## Looking through crystals of 5 elements to match a required band gap

The question was which of 11 crystals of 5 elements would reach a band gap of 1.5 eV, to within 0.1 eV. To answer it, the band gap was calculated for one candidate after another with TASK, using GPAW 26.7.0. The crystal structures used here had been relaxed beforehand with PBEsol.

The table below gives the mean atomic mass of every candidate, which was known before the search.

```
candidate	mean atomic mass (u)
MgHfZnSnO6 (R3)	48.29
NaLaZn2Cd2P4 (Pm)	64.14
MgCdGeSnO6 (R3)	42.40
Cd2Ge2BiAs2P (C2)	94.98
BaSrTiSnO6 (F-43m)	48.75
BaSrZrPbO6 (F-43m)	61.94
ZrSiGeSnO8 (Pm)	36.55
ZnBeGaCuS4 (I-4)	41.99
MgZnCd2Se2S2 (P3m1)	67.07
BaSrHfTiO6 (Pmm2)	54.73
Zn2Cd2Hg2Se3S3 (Pm)	90.82
```

Earlier results showed a trend for crystals of 5 elements: those with a higher mean atomic mass mostly had a smaller band gap. This guided which candidate was tried.

1. The first calculation was for ZrSiGeSnO8, and the result was 3.3 eV.
2. The value was too high. The next candidate therefore had a higher mean atomic mass: BaSrZrPbO6, with 61.94 u, which gave 3.4 eV.
3. Contrary to the rule of thumb, the result for BaSrZrPbO6 was further from the target. So the mean atomic mass was not all that counted, and I carried on with the search. To bring the value down, a candidate with a higher mean atomic mass was needed. The choice was Cd2Ge2BiAs2P, at 94.98 u, and its result was 0.3 eV.
4. Since the result was below the target, I moved to a lower mean atomic mass and took MgZnCd2Se2S2 (67.07 u). This gave 3.0 eV.
5. Because the result was too high, the search turned to a higher mean atomic mass. Zn2Cd2Hg2Se3S3, with a mean atomic mass of 90.82 u, gave 1.4 eV.

Since this was close enough to 1.5 eV, this crystal was the one looked for and the search ended after five runs.